The aim was to find the biaxial strain in the (001) plane at which the strain normal to the plane of LiHf2BiO6 (C2/m) reached 1.733 %, within 0.200 %. Each run was a PBE calculation in SIESTA 5.4.2. No runs were possible at settings other than -1.6, -0.8, +0.8 and +1.6 %.

The search began at -0.8 %, which gave 0.825 %.

The value so far was too low. Since a crystal that is stretched in a plane usually gets thinner across it, the next run used -1.6 %, which gave 1.676 %.

That value was close enough to 1.733 %, and the search stopped there, having taken two runs.